### Finding a crystal with a given change in volume per atom among point defects in crystals that contain niobium

Here the question is which of 12 point defects in crystals that contain niobium reaches a change in volume per atom of -1.69 % within 0.20 %, answered by calculating one candidate at a time with r2SCAN+D3(BJ)-ATM in the unnamed code. From earlier calculations, the distance to the site's neighbours is already known for every candidate. These values are collected below.

| candidate | crystal structure | defect | mean distance to neighbours (Å) |
|---|---|---|---|
| NbMoSe2S2 | P-6m2 | 25% Bi | 2.97 |
| Hf3TaNb2N6 | P3m1 | 16.7% S | 2.58 |
| TiNbW2Se4S4 | P-6m2 | 6.25% Sb | 2.78 |
| Mg3Nb6O11 | P-3m1 | Mo-doped, cell of 40 atoms | 2.13 |
| NbPS4 | I-4 | W-doped, cell of 48 atoms | 2.25 |
| NbWSi2C4 | P3m1 | N-doped, cell of 32 atoms | 2.05 |
| NbB2 | P6/mmm | Ti-doped, cell of 24 atoms | 2.41 |
| Nb3S4 | P6_3/m | Te-doped, cell of 28 atoms | 2.77 |
| LiNbO2 | P6_3/mmc | F-doped, cell of 32 atoms | 2.21 |
| Nb2O5 | C2/c | V-doped, cell of 28 atoms | 1.92 |
| Nb4P3C | P3m1 | 16.7% S | 2.61 |
| K2TaNbO6 | P4/mmm | W-doped, cell of 40 atoms | 1.94 |

Earlier results for point defects in crystals that contain niobium show that those with a larger distance to the site's neighbours mostly have a larger change in volume per atom. This trend guided the choice of candidates.

The search opens with Nb4P3C with 16.7% S, whose change in volume per atom comes out at 0.14 %.

The value lies above the target. The search therefore moves to W-doped NbPS4, whose distance to the site's neighbours of 2.25 Å is smaller, and obtains -0.79 %.

Too high. A crystal with a smaller distance to the site's neighbours is chosen, F-doped LiNbO2 (2.21 Å), and gives 0.88 %.

With F-doped LiNbO2, the result departs from the target instead of approaching it, so the distance to the site's neighbours cannot be the only factor. As the value is above the target, W-doped K2TaNbO6 is chosen next for its smaller distance to the site's neighbours of 1.94 Å, and it gives -0.62 %.

Too high. A crystal with a smaller distance to the site's neighbours is chosen, V-doped Nb2O5 (1.92 Å), and gives -1.69 %.

This crystal is therefore the one sought, and the search ends here.